**Determination of the biaxial strain in the (111) plane that yields a prescribed minimum direct gap in K2SiF6 (Fm-3m)**

The biaxial strain in the (111) plane at which the minimum direct gap of K2SiF6 (Fm-3m) reaches 7.909 eV, within 0.007 eV, is sought here by calculations with LDA in CP2K. The settings considered here are restricted to -1, -0.5, 0, +0.5 and +1 %.

A first calculation at -0.5 % gives 7.880 eV. Since the value is too low and the direction of change is not yet known, a second calculation is carried out at +0.5 %, yielding 7.807 eV. A linear estimate from the last two runs places the target near -0.90 %. The closest setting available is -1 %, and it yields 7.910 eV. This lies within the tolerance, and the search was concluded after three runs.

A complete list of the runs, arranged chronologically, is given in the following table.

```
strain (%)  minimum direct gap (eV)
-0.5                          7.880
0.5                           7.807
-1                            7.910
```